### Search among crystals that contain silicon for a given maximum zone-centre phonon frequency without LO shift

Among 14 crystals that contain silicon, the search looks for a maximum zone-centre phonon frequency without LO shift of 690.6 cm⁻¹, within 20.0 cm⁻¹. Each candidate is calculated in turn with SevenNet-l3i5 in SevenNet. Known mean atomic masses of the candidates:

```
candidate      structure  mean atomic mass (u)
CoPtSi2           Pmn2_1                 77.55
Si3Ge2SnN8            C2                 32.88
HfTi2WSi4             Pm                 71.30
ZrTa3Si8            Amm2                 71.56
NiIrSiGe          Pmn2_1                 87.91
Ni2RuSi6          I4/mmm                 43.00
ZrSi3N4             R-3m                 28.94
TiNbVSi6              P2                 40.03
CoNiMoSi6           I4mm                 42.45
MgZnSi2O6             R3                 24.18
RuSiGe      half-Heusler                 67.26
CoPtIr2Si4            Pm                 93.85
TiWSi2Ge2             C2                 72.19
LaTaSi2O8          I-4m2                 42.00
```

Earlier results for crystals that contain silicon show that those with a higher mean atomic mass mostly have a lower maximum zone-centre phonon frequency without LO shift. This guides the choice here.

First: CoPtIr2Si4, with a maximum zone-centre phonon frequency without LO shift of 414.5 cm⁻¹. To bring the value up, RuSiGe follows, whose mean atomic mass of 67.26 u is lower. Result: 271.8 cm⁻¹. The result for RuSiGe moved away from the target, against the rule of thumb. Mean atomic mass is not all that counts. The search goes on. To bring the value up, MgZnSi2O6 follows, whose mean atomic mass of 24.18 u is lower. Result: 748.9 cm⁻¹. Joining the last two results by a straight line points to a mean atomic mass of about 29.44 u. Among the rest, ZrSi3N4, at 28.94 u, is closest. Its result is 700.1 cm⁻¹. This crystal is the one looked for, found after four runs.